I wanted to find the thickness of a film with (010) faces at which NaCdSb (Pnma) has a band gap of 0.732 eV, give or take 0.007 eV, and used r2SCAN in VASP 6.6.1 to get there. I can only run the calculations at 4.7, 7.1, 9.4 and 11.8 Å, so the answer has to come from one of those settings.

First I tried 9.4 Å. That gives 0.712 eV.
The value is below the target, and with a single point I can't tell the direction, so I tried 4.7 Å next, which gives 0.886 eV.
The target lies between the results at 4.7 Å and 9.4 Å, so I tried 7.1 Å, which is in between. It gives 0.729 eV.
Since this is within the tolerance, I ended the search here.